Using PBEsol in the unnamed plane-wave code, I look for the biaxial strain in the (001) plane at which ZrN (rock salt) reaches a volume per atom of 11.808 Å³, within 0.030 Å³. I can run calculations only at the following settings: -3, -2, -1 and 0 %.

At −1 %, the result is 11.605 Å³.

Result so far: too low. It is known that stretching a crystal usually gives it more volume, which points to 0 %. That run gives 11.793 Å³.

This meets the target within the tolerance, which ends the search after two runs.